### Sifting through crystals that contain zirconium in pursuit of a given maximum zone-centre phonon frequency without LO shift

The task is to find, among 13 crystals that contain zirconium, one with a maximum zone-centre phonon frequency without LO shift of 751 cm⁻¹, give or take 20 cm⁻¹. Candidates are calculated one by one with MACE-MPA-0 in MACE 0.3.16.

The table that follows sets out the volume per atom for each candidate, taken from earlier calculations.

```
candidate    structure  volume per atom (Å³)
Ba2ZrTiSe6       Fm-3m                27.626
ZrTaNb2N4         R-3m                11.335
ZrTiPb2O6         Imm2                14.094
Zr2HfVO8          Amm2                11.298
Sr2ZrPbO6         P4/m                14.893
Zr2HfNiSi4          Pm                16.314
Sr2ZrRuO6       P4/mmm                13.784
CaZrAl2O6         Imm2                10.274
ZrSnC2           P-4m2                16.251
ZrMoSi4           F222                15.029
ZrHfN2            C2/m                11.949
ZrHfSn2O8         C2/m                12.870
ZrHf4Pb5O15       Cmm2                14.702
```

For crystals that contain zirconium, past results indicate that the volume per atom and the maximum zone-centre phonon frequency without LO shift tend to move in opposite directions. A larger volume per atom therefore points to a lower maximum zone-centre phonon frequency without LO shift, which informs the next choice.

1. The search opens with Ba2ZrTiSe6, and the result is 246 cm⁻¹.
2. The last result is too low. Going to a smaller volume per atom means Sr2ZrPbO6, with 14.893 Å³, and its result is 659 cm⁻¹.
3. From the last two results, the linear estimate is a volume per atom of about 12.057 Å³. ZrHfN2 comes nearest among those not yet tried, with 11.949 Å³, and gives 477 cm⁻¹.
4. The result for ZrHfN2 moved away from the target, against the rule of thumb, so the volume per atom is not all that counts. The search goes on. To bring the value up, the next choice has a smaller volume per atom: Zr2HfVO8, at 11.298 Å³, giving 672 cm⁻¹.
5. Since the value is below the target, a crystal with a smaller volume per atom comes next. CaZrAl2O6, whose volume per atom is 10.274 Å³, yields 744 cm⁻¹.

This is the crystal being sought, so the search ends here.